Calculations with PBE in VASP, one candidate at a time, look for a Young's modulus of 74 GPa within 4 GPa among 11 crystals that contain calcium.

The mean nearest-neighbour distance of the candidates, from earlier calculations:

```
candidate    structure  mean nearest-neighbour distance (Å)
Ca6SbAsN2        Fm-3m                                 2.61
CaMg2As2         P-3m1                                 2.75
CaMgRh4O8        F-43m                                 2.07
CaGe2           I4/mmm                                 2.87
Sr3CaPtO6         R-3c                                 2.23
CaTl         CsCl type                                 3.38
CaTi2SnO6       P4/mmm                                 2.11
Cs2Ca2BrCl5     I4/mmm                                 2.97
BaCa2PbO        P4/mmm                                 2.76
CaTiSO2           P3m1                                 2.14
CaPbF4          P4/mmm                                 2.46
```

In earlier results for crystals that contain calcium, mean nearest-neighbour distances and Young's moduli mostly move in opposite directions: a larger mean nearest-neighbour distance usually means a lower Young's modulus. This guides the choice. For Sr3CaPtO6, the first candidate, Young's modulus is 139 GPa. The result is too high, which points to a larger mean nearest-neighbour distance. The next candidate is therefore CaMg2As2, with a mean nearest-neighbour distance of 2.75 Å, and it gives 87 GPa. A straight line through the last two results puts the target at a mean nearest-neighbour distance of about 2.88 Å. Nearest among those left is CaGe2 (2.87 Å), giving 46 GPa. Linear estimate for mean nearest-neighbour distance: about 2.79 Å. Next BaCa2PbO, the nearest remaining at 2.76 Å: 72 GPa. Match found after four runs: this crystal meets 74 GPa within tolerance.